At which pressure does the volume per atom of CaZn2Sb2 (P-3m1) reach 25.125 Å³, within 0.100 Å³? We answer this with calculations using PBE in VASP 6.6.1. For this question, the set of allowed settings is fixed: 0, 2, 4 and 6 GPa.

The first run, at 4 GPa, gives 24.220 Å³.

At this point the result is too low. It is known that pressure lowers the volume per atom. Applying this, the next setting is 2 GPa, and the run gives 25.095 Å³. This is within the tolerance, so the search ends.